Which of 13 crystals of space group P3m1 has a volume per atom of 41.2 Å³, within 0.8 Å³? To find out, I calculated the volume per atom of the candidates one at a time with PBE in SIESTA.

The mean atomic mass is already known for every candidate and is listed below:

| candidate | mean atomic mass (u) |
|---|---|
| ScGaN2 | 35.67 |
| Cu5Au4Sn3 | 121.81 |
| AlAg | 67.43 |
| NaLiTaO2 | 48.58 |
| AlCoCu | 49.82 |
| In2BSb2As | 93.15 |
| Cd2TeSe | 107.85 |
| TiWC | 81.24 |
| AlGaSiO | 35.20 |
| Pb2TeSe | 155.24 |
| AlGa2N3 | 34.74 |
| Al3GaIn2As6 | 69.15 |
| YScN2 | 40.47 |

To choose the next candidate, I relied on earlier results for crystals of space group P3m1: those with a higher mean atomic mass mostly show a larger volume per atom.

1. The first calculation, for YScN2, gave 15.7 Å³.
2. As the value was too low, I moved to Pb2TeSe, whose mean atomic mass of 155.24 u is higher. It gave 41.1 Å³.

This is the crystal I was looking for, so the search ends here.